We search for the strain along [010] under uniaxial stress that brings the uniaxial stress of ScNbPb2O6 (Pmm2) to 2.658 GPa ± 0.200 GPa, using r2SCAN in GPAW 26.7.0. Runs are restricted to -1.6, -0.8, +0.8 and +1.6 %, with no intermediate settings possible.

At -1.6 %, the first calculation yields -2.395 GPa. The value so far is too low. Since more stretching needs more tensile stress, the next run uses +0.8 %, which gives 1.262 GPa.

The last two runs, joined by a straight line, point to about +1.72 %. At +1.6 %, the nearest setting available, the result is 2.530 GPa. This is within the tolerance, so the search ends after three runs.